Which of 17 crystals that contain titanium has a volume per atom of 11.371 Å³, within 0.400 Å³? We calculated the volume per atom with SCAN+rVV10 in VASP, one candidate at a time.

Below, each candidate is listed together with its known mean atomic mass.

<table>
<tr><th>candidate</th><th>structure</th><th>mean atomic mass (u)</th></tr>
<tr><td>Ti2TaSi6</td><td>C222</td><td>49</td></tr>
<tr><td>TiTaPb2O6</td><td>P4/mmm</td><td>74</td></tr>
<tr><td>TiS3</td><td>P2_1/m</td><td>36</td></tr>
<tr><td>TiN</td><td>Pm-3m</td><td>31</td></tr>
<tr><td>TiS2</td><td>P4_2/mnm</td><td>37</td></tr>
<tr><td>Sr2TiTaNi2As4</td><td>C222</td><td>82</td></tr>
<tr><td>Sr2TiPtO6</td><td>I4/m</td><td>51</td></tr>
<tr><td>Ti2FeNiO6</td><td>R3</td><td>31</td></tr>
<tr><td>TiAg3</td><td>P6_3/mmc</td><td>93</td></tr>
<tr><td>TiSnO4</td><td>I-4m2</td><td>38</td></tr>
<tr><td>TiO2</td><td>I4_1/amd</td><td>27</td></tr>
<tr><td>Ti2TaW5</td><td>I4/mmm</td><td>149</td></tr>
<tr><td>TiN</td><td>NiAs type</td><td>31</td></tr>
<tr><td>ZrTiO4</td><td>Pmma</td><td>34</td></tr>
<tr><td>ZrTiS6</td><td>Pm</td><td>41</td></tr>
<tr><td>SrTiO3</td><td>cubic perovskite</td><td>37</td></tr>
<tr><td>Ti5NbC3</td><td>P31m</td><td>41</td></tr>
</table>

Earlier results establish a tendency within crystals that contain titanium: those with a higher mean atomic mass mostly have a larger volume per atom. The candidates were chosen with this in mind.

1. For Ti2TaSi6, the first candidate, the calculation yields 14.028 Å³.
2. As the result exceeds the target, we turned to a crystal with a lower mean atomic mass, namely TiO2 (27 u), which yields 11.360 Å³.

Thus TiO2, with a result of 11.360 Å³, fulfils the target of 11.371 Å³.